## Finding the biaxial strain in the (001) plane that gives AlIn6Sb3As4 (Imm2) its target strain normal to the plane

This memo tracks a search: for AlIn6Sb3As4 (Imm2), what biaxial strain in the (001) plane brings the strain normal to the plane to 1.203 % within 0.100 %? Each run uses LDA in VASP 6.6.1. For this study, runs are limited to -1, -0.5, +0.5 and +1 %, with nothing in between.

Starting point: +1 %, which gives -1.155 %.

So far the result is too low. We know that a crystal that is stretched in a plane usually gets thinner across it, so that points to +0.5 % as the next setting. It gives -0.573 %.

The straight line through the two most recent runs hits the target around -1.03 %. At -1 %, the nearest available setting, we get 1.137 %.

Close enough to the target of 1.203 %, so we are done after three runs.